At which strain along [0001] under uniaxial stress does the Fermi velocity of CoPtO2 (R-3m) reach 6.3 ×10⁵ m/s, within 0.2 ×10⁵ m/s? This was determined by PBEsol calculations in VASP 6.6.1. Calculations are available only at -1.5, 0, +1.5 and +3 %.

The first run, at 0 %, gives 5.6 ×10⁵ m/s.

The result lies too low, and one run alone does not indicate the direction of change. A second calculation at +1.5 % yields 4.9 ×10⁵ m/s.

The last two runs, joined by a straight line, point to approximately -1.5 %. At -1.5 %, the closest available setting, the value is 6.8 ×10⁵ m/s.

Between the adjacent settings -1.5 % and 0 %, the results bracket the target of 6.3 ×10⁵ m/s, yet both lie outside the tolerance. The best available choice is therefore -1.5 %, which gives 6.8 ×10⁵ m/s. By linear interpolation, the target corresponds to about -0.9 %.